Which of 9 crystals that contain tin has a band gap of 3.34 eV within 0.08 eV? Candidates calculated in turn with LDA using ABINIT 10.8.3. Input structures: relaxed with PBEsol. Known mean atomic mass for all candidates:

| candidate | structure | mean atomic mass (u) |
|---|---|---|
| SnPbO3 | cubic perovskite | 75 |
| HfTiSn2O6 | P4/mmm | 56 |
| SnSiO4 | Cmmm | 35 |
| Sn3N4 | I-43d | 59 |
| GeSn | wurtzite | 96 |
| Mg2HfSnO6 | R3 | 44 |
| LiInSn | half-Heusler | 80 |
| Pt3Sn | Cu3Au type | 176 |
| SnO2 | P4_2/nmc | 50 |

Previous results for crystals that contain tin: higher mean atomic mass, mostly smaller band gap. Used to order the candidates. First candidate: LiInSn. Band gap: 0.00 eV. To bring the result up, Mg2HfSnO6 is calculated next, with a lower mean atomic mass of 44 u. It gives 3.38 eV. That meets the target of 3.34 eV, so this crystal is the one looked for. Stopped after two runs.